For Ge (diamond), the aim is a volume per atom of 20.273 Å³, within 0.100 Å³. The question is what share of Ge replaced by Si gets there, and Tersoff calculations in LAMMPS 22 Jul 2025 answer it. Runs are possible at 0, 12.5, 50, 87.5 and 100 %, and at no other settings.

At 0 %, the starting point, the result is 22.627 Å³.

With the first run at a limit of the range and its value too high, the remaining candidates all lie on one side. Trying 50 % next gives 21.272 Å³.

Going by a straight line through the last two runs, the target should be near 87 %. The nearest setting, 87.5 %, produces 20.335 Å³.

This lands close enough to the target of 20.273 Å³, and the search stops there.

The table that follows gathers every run in this search, from first to last.

| share replaced (%) | volume per atom (Å³) |
|---|---|
| 0 | 22.627 |
| 50 | 21.272 |
| 87.5 | 20.335 |